Using r2SCAN in the unnamed plane-wave code, we calculate the shear modulus of 11 crystals of four elements one at a time until we find one that reaches 25.13 GPa within 3.00 GPa. Before starting, we list the volume per atom of each candidate, which is known from earlier calculations.

| candidate | structure | volume per atom (Å³) |
|---|---|---|
| La2Si3N4O3 | P-42_1m | 12.964 |
| BaZr2SnO6 | Pmm2 | 14.763 |
| Ca2AlRuO6 | Fm-3m | 10.860 |
| HfSi2SnO8 | I-4m2 | 10.698 |
| AlInCu2Se4 | I-4 | 23.054 |
| Ti2InNi2P | R3m | 15.385 |
| AlCuWMo | F-43m | 14.604 |
| In2Cu2Te3S | C2 | 27.797 |
| BaTi2PbO6 | Fm-3m | 12.466 |
| Ca6SiBiN2 | Fm-3m | 22.571 |
| Y2ScInN4 | I-4m2 | 13.400 |

Among crystals of four elements, a larger volume per atom has mostly gone together with a lower shear modulus in earlier results. We use this trend to decide which candidate to try next.

1. For the first candidate, Ca6SiBiN2, the shear modulus comes to 47.06 GPa.
2. As the last result is too high, we pick In2Cu2Te3S, whose volume per atom of 27.797 Å³ is larger, and find 23.06 GPa.

This crystal thus meets the target of 25.13 GPa within the tolerance, and the search is complete after two runs.